**Screening crystals that contain zinc for a target band gap**

Among 11 crystals that contain zinc, the search looks for a band gap of 2.943 eV, within 0.100 eV. Each candidate is calculated in turn with HSE06 in VASP 6.6.1. Structures were relaxed beforehand with PBEsol. The candidates and their known mean atomic masses:

```
candidate   structure  mean atomic mass (u)
MgZnO2         Pmc2_1                  30.4
Zn3P2           Pn-3m                  51.6
ZnCd3Te4        P-43m                 114.1
MgZnSe2        P6_3mc                  61.9
V2Zn2O7          C2/m                  31.3
Mg3ZnO4        P4/mmm                  25.3
Li4Zn4AsP3      P-43m                  38.1
ZnBe3Se4         P3m1                  51.0
ZnPb4Te4Se        R3m                 148.4
ZnIn2O4        spinel                  51.3
ZnHgTeS          P3m1                 106.4
```

Guide for crystals that contain zinc, from earlier results: a higher mean atomic mass mostly comes with a smaller band gap.

For ZnBe3Se4, the first candidate, the result is 3.536 eV. The result exceeds the target, so the search moves to a higher mean atomic mass: MgZnSe2 (61.9 u) yields 2.788 eV. Joining the last two results by a straight line points to a mean atomic mass of about 59.6 u. Among the rest, Zn3P2, at 51.6 u, is closest. Its result is 0.000 eV. This runs against the rule of thumb: Zn3P2 lands further from the target. Mean atomic mass is not the only factor. To bring the value up, ZnIn2O4 follows, whose mean atomic mass of 51.3 u is lower. Result: 2.927 eV. With this result the search is complete: this crystal meets 2.943 eV.